**Searching crystals of space group Cc for a chosen bulk modulus**

Using Stillinger-Weber in LAMMPS, we will calculate the bulk modulus of 8 crystals of space group Cc one by one until we find one at 51.2 GPa, allowing a deviation of 0.7 GPa.

From earlier calculations we already know the volume per atom of each candidate. The table lists them.

```
candidate   volume per atom (Å³)
Hg3SeS2                    26.08
Zn3CdHgTe5                 30.45
ZnCdHgTe3                  31.90
Cd3TeSeS                   28.61
ZnHg2Te3                   31.82
ZnCd3HgSe5                 26.73
Zn4Te3S                    26.11
Hg2SeS                     26.58
```

What do earlier results for crystals of space group Cc tell us? Mostly, a larger volume per atom goes together with a lower bulk modulus, and we will let this guide the choice.

The first candidate is ZnCd3HgSe5, and its bulk modulus comes out as 55.9 GPa. The value lies above the target. A crystal with a larger volume per atom is therefore next: Cd3TeSeS, whose volume per atom is 28.61 Å³. It gives 51.2 GPa. Here we have found the crystal we wanted, after two runs.